The question here concerns HfRu (CsCl type): for what thickness of a film with (110) faces is its density of states near the Fermi level equal to 0.63 states/eV per atom, within 0.01 states/eV per atom? I address it with r2SCAN, as implemented in GPAW 26.7.0. Calculations are available only at the following settings: 4.5, 9.1, 13.6 and 18.1 Å.

The run at 13.6 Å, with which I began, gives 0.50 states/eV per atom.
As the value is too low and its dependence on the setting is not yet known, I made a second run at 9.1 Å. It gives 0.57 states/eV per atom.
That step was in the right direction but too short. The next run, further on at 4.5 Å, gives 0.63 states/eV per atom.
With this result inside the tolerance, no further runs are needed. The search took three runs.